The question is at which strain along [11-20] under uniaxial stress the volume per atom of Si3PbC4 (P3m1) reaches 12.445 Å³, within 0.009 Å³. Calculations with PBE in the unnamed code answer it. Calculations are available only at -0.75, 0, +0.75 and +1.5 %, so the answer must be chosen from these settings.

In the first run, at 0 %, the value obtained is 12.326 Å³. It is known that stretching a crystal usually gives it more volume. The present value is too low, so the search moves to +1.5 % and obtains 12.451 Å³. This agrees with the target of 12.445 Å³ within the tolerance, so the search ends after two runs.